The task is to find, among 8 crystals of space group P4mm that contain silicon, a crystal with a Fermi velocity of 4.3 ×10⁵ m/s to within 0.2 ×10⁵ m/s. Each candidate is calculated in turn with PBEsol in GPAW 26.7.0. For each candidate, the volume per atom has already been calculated, and these values are collected in the following table.

| candidate | volume per atom (Å³) |
|---|---|
| CoNiSiGe | 11.893 |
| IrRuSiGe | 13.417 |
| MnCdCoSi | 12.911 |
| NiIrSiGe | 13.235 |
| PdPtSiGe | 14.930 |
| Pt2SiGe | 15.070 |
| CoRuSiGe | 12.728 |
| NiPdSi2 | 12.755 |

For crystals of space group P4mm that contain silicon, earlier results indicate that the Fermi velocity is mostly higher where the volume per atom is larger, and the search made use of this. The search starts with Pt2SiGe, for which the Fermi velocity is 7.9 ×10⁵ m/s. This is too high, so a crystal with a smaller volume per atom comes next: NiIrSiGe, whose volume per atom is 13.235 Å³. It gives 4.8 ×10⁵ m/s. A straight line through the last two results puts the target at a volume per atom of about 12.939 Å³. Of the remaining candidates, MnCdCoSi comes closest (12.911 Å³), and it gives 4.2 ×10⁵ m/s. That places it within the tolerance, and the search concludes after three runs.